# The volume per atom of La4TeS3O4 (Cm) versus the biaxial strain in the (100) plane, and where it meets the target

At what biaxial strain in the (100) plane does La4TeS3O4 (Cm) get a volume per atom of 20.54 Å³, within 0.02 Å³? Calculations with PET-MAD-S 1.6 in UPET 0.3.1 answer that. As for the grid, it covers -1, -0.5, 0, +0.5 and +1 % and nothing in between, since no other settings could be run.

Starting at −0.5 %, the result is 20.31 Å³. Here the physics helps: stretching a crystal usually gives it more volume. With the current value too low, the search moves to +0.5 %, giving 20.55 Å³. That matches 20.54 Å³ within tolerance, so the search is done. Between the runs, an interpolation puts exactly 20.54 Å³ at roughly +0.458 %.